Here 11 crystals of four elements are screened for an effective electron mass of 0.10 mₑ, with a tolerance of 0.02 mₑ, by calculating one candidate after the other with PBE in GPAW. Here are the values of minimum direct gap for the candidates, all from earlier calculations:

| candidate | structure | minimum direct gap (eV) |
|---|---|---|
| Ag6BiSbSe6 | R3 | 1.206 |
| BaNb2Bi2O11 | R-3m | 0.780 |
| Ba2TiPbO6 | Fm-3m | 1.438 |
| BaHfAl2O6 | R32 | 3.167 |
| Zn2CdHgS4 | P-42m | 0.908 |
| Be2HgTe2Se | I-4m2 | 0.729 |
| Zr2HfSiO8 | Amm2 | 3.622 |
| Y3Sc2InN6 | P3m1 | 1.064 |
| Al2InSbAs2 | I-4m2 | 0.544 |
| Na2YAuF6 | Fm-3m | 1.079 |
| Lu2GaInO6 | P-3m1 | 1.046 |

Among crystals of four elements, earlier results indicate that a larger minimum direct gap usually goes with a larger effective electron mass. That trend is used to guide the search.

Lu2GaInO6 was calculated first and gives an effective electron mass of 0.22 mₑ.

That is too high, so the next candidate should have a minimum direct gap that is smaller: Al2InSbAs2, with 0.544 eV. It gives 0.05 mₑ.

Drawing a straight line through the two most recent results suggests a minimum direct gap near 0.692 eV, so the next candidate is Be2HgTe2Se, with 0.729 eV, which yields 0.11 mₑ.

Since this meets the target value 0.10 mₑ, the search is finished.